**YSc2In2N5 (R-3m): finding the biaxial strain in the (11-20) plane that gives a wanted strain normal to the plane**

We looked for the biaxial strain in the (11-20) plane at which the strain normal to the plane of YSc2In2N5 (R-3m) comes to 0.257 %, allowing a tolerance of 0.060 %. Each run used MACE-MPA-0 in MACE 0.3.16. Calculations are available only at the following settings: -1, -0.5, +0.5 and +1 %.

The search begins at +0.5 %, which gives -0.278 %. The value so far is too low. Since a crystal that is stretched in a plane usually gets thinner across it, the next setting to try is -0.5 %, which gives 0.286 %.

That is close enough to the target of 0.257 %, and the search ends. Interpolation between the runs gives about -0.449 % as the setting for exactly 0.257 %.